## Which of the crystals of four elements reaches the target estimated Vickers hardness

Which of 11 crystals of four elements reaches an estimated Vickers hardness of 4.61 GPa within 0.10 GPa? We answer this by calculating each candidate in turn with r2SCAN in VASP 6.6.1. Earlier calculations give the formation energy of each candidate, as the table lists.

\begin{tabular}{lrr}
\hline
candidate & structure & formation energy (eV/atom) \\
\hline
In4SbP2N & Pmm2 & -0.1477 \\
Al2Ga2SbAs3 & Cmm2 & -0.4347 \\
Al3GaSbAs3 & R3m & -0.4696 \\
In2BAsP2 & P3m1 & 0.0391 \\
Al4GaAs3N2 & I-4m2 & -0.5566 \\
Ga2InSbP2 & P3m1 & -0.2378 \\
Ga4SbAs2P & P-42m & -0.3734 \\
AlGaIn2Sb4 & Pmm2 & -0.2282 \\
AlGa2InSb4 & Cm & -0.2296 \\
AlGa2In3Sb6 & P31m & -0.2071 \\
In3SbAsP & Cm & -0.3121 \\
\hline
\end{tabular}

Earlier work on crystals of four elements shows the estimated Vickers hardness mostly falling as the formation energy rises, so candidates with a higher formation energy are expected to have a lower estimated Vickers hardness.

For Ga4SbAs2P, the first candidate, we obtain an estimated Vickers hardness of 6.89 GPa. Too high. The next candidate, AlGa2In3Sb6, has a higher formation energy (-0.2071 eV/atom) and yields 3.98 GPa. A linear estimate from the last two results suggests a formation energy of about -0.2431 eV/atom. Among those left, Ga2InSbP2 is nearest, at -0.2378 eV/atom. Its result is 5.76 GPa. The result exceeds the target. We therefore pick AlGaIn2Sb4, whose formation energy is higher at -0.2282 eV/atom, and obtain 4.07 GPa. Since the value lies below the target, we choose a lower formation energy and calculate AlGa2InSb4 (-0.2296 eV/atom), which gives 4.60 GPa. With this result the search finds its crystal and stops after five runs.